Using Quantum ESPRESSO 7.5 and PBE, we search for the thickness of a film with (110) faces at which RuSi (CsCl type) reaches a work function of 4.896 eV within 0.006 eV. Calculations are available only at the following settings: 4.2, 6.2, 8.3 and 10.4 Å.

Starting at 4.2 Å, the calculation yields 4.774 eV. Since the opening run sat at an end of the available settings and fell short of the target, the search can move in one direction only. The next candidate is 6.2 Å, which yields 4.855 eV. Moving further in the same direction, to 8.3 Å, we obtain 4.880 eV. Continuing in the same direction to 10.4 Å gives 4.894 eV. With this result inside the tolerance, the search ends after four runs.

Below, the runs just described are set out in the order they were performed.

| thickness (Å) | work function (eV) |
|---|---|
| 4.2 | 4.774 |
| 6.2 | 4.855 |
| 8.3 | 4.880 |
| 10.4 | 4.894 |